## Matching the transverse strain of SnGeSiC (Pmn2_1) to a target value through the strain along [100] under uniaxial stress

For SnGeSiC (Pmn2_1), the strain along [100] under uniaxial stress giving a transverse strain of -0.619 % (within 0.080 %) is determined by a series of SevenNet-l3i5 runs in SevenNet. No settings other than -3, -1.5, +1.5 and +3 % were considered in the runs.

The first calculation, at -3 %, results in 0.750 %.

It is known that a crystal that is stretched in one direction usually shrinks across it. As the current value is too high, +1.5 % is run next and gives -0.383 %.

From the last two runs, a straight line suggests about +2.4 %. The closest setting available is +3 %, which yields -0.768 %.

The target of -0.619 % falls between the results for +1.5 % and +3 %, which are adjacent settings, yet neither result is within the tolerance. +3 % comes closest, at -0.768 %. A straight line between the two results gives about +2.4 %.